The aim of this numerical experiment is to find, among 13 crystals of four elements, one whose volume per atom is 29.094 Å³ within 0.600 Å³. The volume per atom is calculated with PBE+D3(BJ) in VASP 6.6.1, one candidate at a time. The table below gives the known mean atomic mass of all candidates.

| candidate | structure | mean atomic mass (u) |
|---|---|---|
| In2CdAg2S5 | P3m1 | 72 |
| Al3Ga3As2N4 | Amm2 | 41 |
| GaCuI3Br | Cm | 99 |
| CdHg3I5Br3 | Pmm2 | 132 |
| Sb2TeSeS | P2_1/m | 96 |
| NbCuSe2O7 | Cmcm | 39 |
| Al4In4Se5S3 | Pm | 66 |
| Nb2Mo2Se7S | P3m1 | 80 |
| ReW3Se2S6 | P3m1 | 91 |
| WMoSe3S | P3m1 | 91 |
| Ti2Mo2SeS7 | P3m1 | 49 |
| Nb2PtSn2S10 | Cm | 63 |
| Mo2TeSeS2 | R3m | 77 |

For crystals of four elements, earlier results indicate that a higher mean atomic mass mostly comes with a larger volume per atom, so the next candidate is picked accordingly.

The search starts with Nb2PtSn2S10, whose volume per atom is calculated to be 20.987 Å³.

This is too low, so the next candidate should have a higher mean atomic mass. We choose ReW3Se2S6, whose mean atomic mass is 91 u, and obtain 17.969 Å³.

Contrary to the guiding rule, ReW3Se2S6 moved the result away from the target, indicating that more than the mean atomic mass is involved. We continue with the remaining candidates. To raise the value toward the target, a crystal with a higher mean atomic mass is chosen next: CdHg3I5Br3, at 132 u, which gives 37.612 Å³.

To bring the value down toward the target, a crystal with a lower mean atomic mass is chosen next: GaCuI3Br, at 99 u, which gives 29.444 Å³.

That agrees with the target of 29.094 Å³ closely enough, so this is the crystal in question, and the search stops.